This brief seeks the biaxial strain in the (001) plane that brings the band gap of LiNbO3 (Pna2_1) to 2.73 eV within 0.02 eV, using PBEsol in Quantum ESPRESSO 7.5. Runs can be performed only at -1.2, 0, +1.2 and +2.4 %.

First run: 3.13 eV at 0 %.

The value is too high. With only one run the direction is unknown, so a second run follows at −1.2 %, giving 3.20 eV.

The last step went the wrong way, so the next run is at +1.2 %, on the other side. It gives 3.01 eV.

The last step went the right way but not far enough, so the next run is at +2.4 %. It gives 2.74 eV.

That meets the target of 2.73 eV within the tolerance, and the search stops after four runs.